## Identifying, among crystals that contain cobalt, a crystal with a given shear modulus

The question is which of 10 crystals that contain cobalt has a shear modulus of 36 GPa, within 4 GPa. The shear modulus is calculated with MACE-MPA-0 in MACE, one candidate at a time. The table below lists the candidates together with their volume per atom, taken from earlier calculations.

```json
[
  {"candidate": "CoPtRuSi6 (Cmcm)", "volume per atom (Å³)": 14.804},
  {"candidate": "Co6WMo (P-6m2)", "volume per atom (Å³)": 11.575},
  {"candidate": "MnCo2B (Pnma)", "volume per atom (Å³)": 9.650},
  {"candidate": "MnFe2CoNi2Pt2 (C2/m)", "volume per atom (Å³)": 12.964},
  {"candidate": "CoNiPtSi6 (Imm2)", "volume per atom (Å³)": 14.188},
  {"candidate": "Co2NiRu2Si10 (Cm)", "volume per atom (Å³)": 13.799},
  {"candidate": "FeCoPd (P-3m1)", "volume per atom (Å³)": 13.034},
  {"candidate": "CoNiOsSi6 (Imm2)", "volume per atom (Å³)": 13.991},
  {"candidate": "Co2RhRu (R-3m)", "volume per atom (Å³)": 12.754},
  {"candidate": "Fe2Co6NiSi3 (I4/mmm)", "volume per atom (Å³)": 10.956}
]
```

In earlier results for crystals that contain cobalt, the shear modulus mostly falls as the volume per atom rises, and this relation guided which candidate came next.

The initial candidate, MnCo2B, has a calculated shear modulus of 98 GPa. The result lies above the target, and the search moves to a larger volume per atom. For Co6WMo (11.575 Å³) the calculation yields 135 GPa. The result for Co6WMo moved away from the target, contrary to the rule of thumb, which shows that the volume per atom is not the only factor. Since the value exceeds the target, the next candidate is CoPtRuSi6, whose volume per atom is larger at 14.804 Å³. Its result is 23 GPa. A linear estimate from the two latest results places the target near a volume per atom of 14.429 Å³. The nearest remaining crystal is CoNiPtSi6 (14.188 Å³), which yields 38 GPa. Its result meets the target of 36 GPa within the tolerance, which identifies it as the crystal sought.